At which pressure does the mean nearest-neighbour distance of Si5Ge (P3m1) reach 2.3506 Å, within 0.0010 Å? This section answers the question with Tersoff calculations in LAMMPS 22 Jul 2025. Calculations are available only at 0, 1, 2 and 3 GPa.

The first run, at 0 GPa, gives 2.3588 Å. So far the value is too high. It is known that pressure usually brings the atoms closer together. The next run accordingly used 1 GPa and obtained 2.3507 Å. This meets the target 2.3506 Å within the tolerance, and no further run is needed.